We determine the biaxial strain in the (001) plane at which Ti3Al5 (Pmmm) attains a density of 3.614 g/cm³ to within 0.010 g/cm³, using r2SCAN in VASP. Runs can be carried out only at -1.5, 0, +1.5 and +3 %, with no intermediate settings.

At 0 %, the initial calculation yields 3.654 g/cm³. The value obtained so far is too high. It is known that stretching a crystal usually lowers its density, so the search moves to +1.5 % and obtains 3.584 g/cm³. The target of 3.614 g/cm³ lies between the results for the neighbouring settings 0 % and +1.5 %, but neither is within the tolerance. The closest is +1.5 %, with 3.584 g/cm³. Linear interpolation between the two places the target at about +0.9 %.